The aim of this search is a longitudinal speed of sound of 4.92 km/s within 0.08 km/s among 14 crystals that contain phosphorus. The longitudinal speed of sound of each candidate was calculated individually with PET-OMAD-S in UPET. Earlier calculations provide the volume per atom for each candidate, as listed in the following table.

| candidate | volume per atom (Å³) |
|---|---|
| PtP2 (Pa-3) | 15.39 |
| In2SbP (P3m1) | 29.75 |
| TaReMoP3 (P-6) | 14.38 |
| B4P3N (Cm) | 10.12 |
| Al4GaInAs2P4 (C2) | 21.94 |
| Y4Sb2AsP (P2/m) | 25.58 |
| In3SbP2 (P3m1) | 28.22 |
| TaNb3Bi2P2 (Pmm2) | 19.02 |
| Ca6AsPCl6 (P4/mmm) | 25.81 |
| Al6As5P (Cm) | 22.45 |
| Zn2GeSnP4 (I-4) | 20.97 |
| Ga6SbAsP4 (C222) | 21.77 |
| Al4Sb3P (Amm2) | 26.70 |
| Li3PSe2S2 (Fmm2) | 20.70 |

In earlier results for crystals that contain phosphorus, the ones whose volume per atom is larger mostly have a longitudinal speed of sound that is lower. This trend, which I apply only within crystals that contain phosphorus, guided the choice.

1. Starting with Ca6AsPCl6, I obtain 5.63 km/s.
2. The value is above the target. Moving to a larger volume per atom, I calculated In3SbP2, whose volume per atom is 28.22 Å³, and found 4.07 km/s.
3. From a linear estimate based on the last two results, the target corresponds to a volume per atom near 26.91 Å³. The closest remaining candidate is Al4Sb3P, with 26.70 Å³. Its result is 4.92 km/s.

That is within the tolerance of the target, and I stopped the search at this crystal.